For GaTlBi2 (P4/mmm), the aim is a Fermi velocity of 7.45 ×10⁵ m/s, within 0.03 ×10⁵ m/s, by adjusting the pressure. Each run is calculated with revPBE in SIESTA. Calculations are available only at 0, 1.5, 3 and 6 GPa.

The first run, at 0 GPa, gives 6.88 ×10⁵ m/s. The first run, at the extreme end of the available settings, gives a value below the target, so only the settings on one side remain. The next is 1.5 GPa, which gives 7.11 ×10⁵ m/s.

A straight line through the last two runs reaches the target at about 3.7 GPa. The nearest available setting, 3 GPa, gives 7.28 ×10⁵ m/s. Since the last step fell short in the right direction, the next run goes on to 6 GPa and gives 7.45 ×10⁵ m/s. With this value inside the tolerance, no further runs are needed.